The runs below seek the shear strain between [1-100] and [11-20] at which ZnS (P3m1) has a band gap of 2.01 eV, within 0.01 eV. All of them were carried out with PBE in CP2K 2026.2. Runs can be carried out at 0, +2.25, +4.5 and +6.75 % and at no other settings.

Starting at +2.25 %, the value obtained is 1.95 eV. This is too low, and a single run does not show which way to move, so a second run is made at 0 %, which gives 2.00 eV. As this lies within the tolerance of the target, the search ended at this point.